The lattice parameter b of Sr2ZrHfO6 (Amm2) is to be brought to 5.81 Å, within 0.01 Å, by choosing the pressure. Calculations use PBE in VASP. Only the settings 0, 2, 4 and 6 GPa are available for calculation.

Run 1 is at 0 GPa and gives 5.87 Å. The last result was too high. The relevant physical fact is that pressure usually shortens the lattice parameters. Accordingly, 2 GPa was chosen next. This run gave 5.85 Å.

Drawing a straight line through the last two runs gives about 6.0 GPa. At 6 GPa, the nearest available setting, the result is 5.81 Å. The target is met within the tolerance. The search ends with this run.